The search covers 10 crystals of the CsCl type that contain cobalt, with a target bulk modulus of 176 GPa and a tolerance of 3 GPa. The bulk modulus of one candidate at a time is calculated with PET-OMat-S in UPET 0.3.1.

For each candidate, the mean nearest-neighbour distance from previous calculations is given in the table below.

<table>
<tr><th>candidate</th><th>mean nearest-neighbour distance (Å)</th></tr>
<tr><td>TiCo</td><td>2.58</td></tr>
<tr><td>ScCo</td><td>2.70</td></tr>
<tr><td>MnCo</td><td>2.47</td></tr>
<tr><td>FeCo</td><td>2.46</td></tr>
<tr><td>NbCo</td><td>2.68</td></tr>
<tr><td>ZnCo</td><td>2.49</td></tr>
<tr><td>TaCo</td><td>2.66</td></tr>
<tr><td>CoGe</td><td>2.53</td></tr>
<tr><td>CoSn</td><td>2.73</td></tr>
<tr><td>HfCo</td><td>2.73</td></tr>
</table>

Earlier results for crystals of the CsCl type that contain cobalt show that a larger mean nearest-neighbour distance mostly comes with a lower bulk modulus. This trend guides the choice of candidates.

The first candidate is TiCo, with a calculated bulk modulus of 146 GPa. The value lies below the target, so FeCo, whose mean nearest-neighbour distance is smaller at 2.46 Å, is calculated next. It gives 179 GPa. This matches the target within the tolerance, so this crystal is the one sought.